The task is to find the share of Bi replaced by Y at which Bi2SeO2 (I4/mmm) has a volume per atom of 17.572 Å³, to within 0.040 Å³. The calculations use HSE06 in the unnamed code. For this question, results exist at 0, 25, 50, 75 and 100 % only.

At 75 %, the starting point, the result is 17.704 Å³. Too high so far. A second point is needed to see the direction, and the run at 100 % gives 17.559 Å³.

The value of 17.559 Å³ at 100 % meets the target of 17.572 Å³, so the search is complete after two runs. Between the calculated points, an interpolation places exactly 17.572 Å³ at roughly 97.8 %.